**The minimum direct gap of AlGa7P8 (P-4m2) as a function of biaxial strain in the (001) plane**

We searched for the biaxial strain in the (001) plane that brought the minimum direct gap of AlGa7P8 (P-4m2) to 1.122 eV, to within 0.020 eV, using PBEsol+D3 calculations in GPAW. The atomic positions and cells came from an earlier relaxation with PBEsol. Only a fixed set of settings was available for the simulations: -2.4, -1.2, 0, +1.2 and +2.4 %.

A first calculation at 0 % yielded 1.446 eV. Too high, and with only one point the direction was unknown. A second run at +1.2 % gave 1.290 eV. A linear estimate from the last two runs put the target near +2.5 %, so the run was made at +2.4 %, the closest setting available. It gave 1.127 eV. This matched 1.122 eV closely enough, and the search was complete.